Problem: which of 10 crystals that contain lead has a density of states at the Fermi level of 0.089 states/eV per atom within 0.008 states/eV per atom? The density of states at the Fermi level is calculated one candidate at a time with LDA in VASP 6.6.1. Values of mean atomic mass, already known for all candidates, are as follows.

| candidate | structure | mean atomic mass (u) |
|---|---|---|
| CuPb2H6 | I4/mmm | 53.8 |
| TiVPb2O6 | Pmm2 | 60.9 |
| MgPb2H6 | I4/mmm | 49.4 |
| GePb | zinc blende | 139.9 |
| ZnPb2H6 | I4/mmm | 54.0 |
| CdPb2H6 | I4/mmm | 59.2 |
| TiVPb2Se6 | Pmm2 | 98.7 |
| TiVPb2S6 | Pmm2 | 70.6 |
| TiNbPb2Se6 | P-3m1 | 102.9 |
| HgPb2H6 | I4/mmm | 69.0 |

For crystals that contain lead, earlier results indicate that the density of states at the Fermi level is mostly higher where the mean atomic mass is higher. The search uses this as a guide. HgPb2H6 is calculated first. Its density of states at the Fermi level is 0.210 states/eV per atom. Since the value lies above the target, CuPb2H6 is chosen for its lower mean atomic mass of 53.8 u. It yields 0.144 states/eV per atom. The value is above the target, which calls for a lower mean atomic mass. MgPb2H6, at 49.4 u, gives 0.089 states/eV per atom. This crystal is the one sought, and the search ends after three runs.